### Searching crystals of three elements for a target Debye temperature

Sought: a crystal among 10 crystals of three elements with a Debye temperature of 228.5 K, to within 10.0 K. Calculations use PBEsol in VASP, one candidate after another.

The known mean atomic masses of the candidates are listed below.

| candidate | structure | mean atomic mass (u) |
|---|---|---|
| Rb2SeCl6 | Fm-3m | 51.40 |
| Zn3TeS2 | P3m1 | 64.64 |
| MgZn5O6 | R3 | 37.27 |
| SnNF | half-Heusler | 50.57 |
| AlCuIr | P3m1 | 94.25 |
| Y3TiN4 | Cmmm | 46.33 |
| Zn3CuS4 | P-43m | 48.49 |
| InCuSe2 | I-42d | 84.08 |
| Sc3AuPt2 | P-3m1 | 120.33 |
| Ti2Al3Co | P4mm | 39.27 |

Among crystals of three elements, a higher mean atomic mass mostly goes with a lower Debye temperature, according to earlier results. The choice of candidate follows this.

First up is MgZn5O6, with a result of 409.9 K. The result is too high. Next is Zn3TeS2, whose mean atomic mass is higher at 64.64 u, and it gives 292.8 K. The last two results, joined by a straight line, suggest a mean atomic mass of about 79.67 u. Among the remaining crystals, InCuSe2 at 84.08 u is closest. It gives 228.1 K. This crystal meets the target within the tolerance, which ends the search.